At which share of S replaced by Se does the lattice parameter a of Sn2Pb3S5 (C2/m) reach 14.0855 Å, within 0.0200 Å? I answer this with PBEsol calculations in VASP 6.6.1. Runs are available at 0, 40, 60, 80 and 100 % and at no other settings.

At 100 %, the result is 14.1778 Å.

My first run used the setting at one end of the range, and its result came out too high. That leaves only settings on one side, so I ran 80 % next, which gives 14.0718 Å.

It matches the target of 14.0855 Å within the tolerance. Search complete.

An interpolation between the runs places exactly 14.0855 Å near 82.6 %.